The question here is the thickness of a film with (100) faces at which the electron affinity of Pb3O4 (Pbam) comes to 4.260 eV, within 0.010 eV. It is answered by calculations with HISS in the unnamed code. Before these calculations, the structures were relaxed with HSE06. Calculations can be done at 6.8, 10.2, 13.6 and 17 Å and at no other setting.

The first value, obtained at 13.6 Å, is 4.292 eV. This is too high, and one run does not show which way to go, so a second run is made at 6.8 Å. It gives 3.988 eV.

Since the target falls between the results at 6.8 Å and 13.6 Å, a run at 10.2 Å, which lies between the two, comes next and gives 4.259 eV. This agrees with 4.260 eV to within the tolerance, and the search is complete.

The table below lists every run described above, in the order in which it was made.

```
thickness (Å)  electron affinity (eV)
13.6                            4.292
6.8                             3.988
10.2                            4.259
```